The mean nearest-neighbour distance of crystals that contain titanium compared with a target value

The task is to find, among 13 crystals that contain titanium, one with a mean nearest-neighbour distance of 2.23 Å, to within 0.02 Å. Each candidate is calculated separately with CHGNet 0.3.0 in the chgnet package.

The table below lists each candidate with its mean atomic mass, which is known in advance.

| candidate | structure | mean atomic mass (u) |
|---|---|---|
| TiAl4Cu | Amm2 | 36.56 |
| K2La2Ti3O10 | I4/mmm | 38.80 |
| TiGeO4 | I-4m2 | 30.75 |
| TiO2 | P4_2/mnm | 26.62 |
| SrTiRu2O6 | P4/mmm | 43.36 |
| ZrTiSi2 | Pmc2_1 | 48.82 |
| Ba2TiO4 | I4/mmm | 55.22 |
| Sr2TiMoO6 | I4/m | 41.51 |
| TiO2 | Pnma | 26.62 |
| YTiO3 | cubic perovskite | 36.95 |
| ZrTiPb2O6 | R3m | 64.95 |
| La2TiMnO6 | P4/mmm | 47.66 |
| TiO2 | rutile | 26.62 |

To choose among the candidates, we use what earlier results for crystals that contain titanium show: a higher mean atomic mass mostly comes with a larger mean nearest-neighbour distance.

The first calculation, for K2La2Ti3O10, gives a mean nearest-neighbour distance of 2.08 Å. The value is too low. A higher mean atomic mass should help, so La2TiMnO6 (47.66 u) is next. Its result is 2.12 Å. Since the result lies below the target, we turn to a crystal with a higher mean atomic mass. This is Ba2TiO4, at 55.22 u, and it gives 2.24 Å. This is close enough to 2.23 Å, so this crystal is the answer to the search.